### Tuning the band gap of WMo3S8 (Pmm2) through the biaxial strain in the (001) plane

Calculations with GPAW 26.7.0, using HSE06@PBE, are employed to determine the biaxial strain in the (001) plane at which the band gap of WMo3S8 (Pmm2) equals 1.348 eV to within 0.009 eV. The crystal structures had previously been relaxed with PBE+D3(BJ). Calculations are, however, available only at 0, +0.8, +1.6 and +2.4 %, so the answer must be drawn from these settings alone.

The calculation at 0 % returns 1.272 eV. At the extreme setting tried first, the value came out too low. This leaves only the settings on one side of it, and of these +0.8 % is the next to be tried, yielding 1.319 eV. Taking the last two results to lie on a straight line gives an estimate of about +1.29 %, and the run is made at the nearest available setting, +1.6 %. It gives 1.365 eV. The available settings do not permit the target to be met. The results for +0.8 % and +1.6 %, which are neighbours, lie on either side of 1.348 eV, yet each misses it by more than the tolerance. +1.6 % gives the closest value, 1.365 eV. A straight line between the two results crosses the target at around +1.30 %.